## Searching crystals that contain gallium for a crystal with a target effective electron mass

I wanted to find which of 15 crystals that contain gallium has an effective electron mass of 0.07 mₑ, within 0.01 mₑ, calculating the effective electron mass for one candidate at a time with PBEsol in CP2K. Structural relaxation was done separately, with PBE, before these runs.

The table below gives the band gap of each candidate, taken from earlier calculations.

| candidate | structure | band gap (eV) |
|---|---|---|
| Al3Ga2BN6 | P3m1 | 2.797 |
| ScGaInN3 | C2/m | 1.673 |
| AlGaCdS4 | P2 | 2.229 |
| Y2Sc3GaN6 | Cm | 0.361 |
| Al3GaB2N6 | P3m1 | 3.431 |
| Al3GaO6 | R-3 | 4.391 |
| GaInP2 | Pmc2_1 | 0.689 |
| AlGa5In2O12 | P1 | 1.642 |
| ScAlGa2N4 | P-42m | 2.290 |
| GaP | wurtzite | 1.157 |
| Al6GaP7 | R3m | 1.403 |
| Al6GaSb7 | R3m | 0.528 |
| Al5GaIn2O12 | P1 | 2.638 |
| Al5GaAsP5 | Pmm2 | 1.324 |
| AlGaCdS4 | I-4 | 2.160 |

For crystals that contain gallium, earlier results show that a larger band gap mostly goes with a larger effective electron mass, and I choose the next candidate on that basis.

I started with AlGaCdS4 (P2) and obtained 0.23 mₑ.

To bring the value down, I picked Al6GaSb7, with a smaller band gap (0.528 eV), and got 0.06 mₑ.

This crystal is the one I was looking for.